## Screening crystals that contain germanium for a chosen effective electron mass

The question in this part is which of 8 crystals that contain germanium has an effective electron mass of 0.42 mₑ, within 0.01 mₑ, where the effective electron mass is calculated for one candidate at a time with r2SCAN in VASP. The band gap of each candidate is already known from earlier calculations and is listed in the table below.

```
candidate	structure	band gap (eV)
KGe2BiO6	I-42m	1.619
MgAg2GeSe4	I-4	0.969
LaGeNO2	I2_12_12_1	0.430
ZrSi2Ge4SnO16	Cm	2.852
HfGe2N4	spinel	2.798
LuYSiGeO7	P1	4.970
Sr6GeO8	Fm-3m	2.039
Sr2MgGe2O7	P-42_1m	4.321
```

For crystals that contain germanium, earlier results indicate that a larger band gap usually goes together with a larger effective electron mass. This helped in deciding which candidate to try. The search begins with ZrSi2Ge4SnO16, for which the calculation gives 0.35 mₑ. Because the last result is too low, Sr2MgGe2O7 was taken next, as its band gap of 4.321 eV is larger, and the calculation gives 0.42 mₑ. That is within the tolerance, which identifies this crystal as the one being searched for.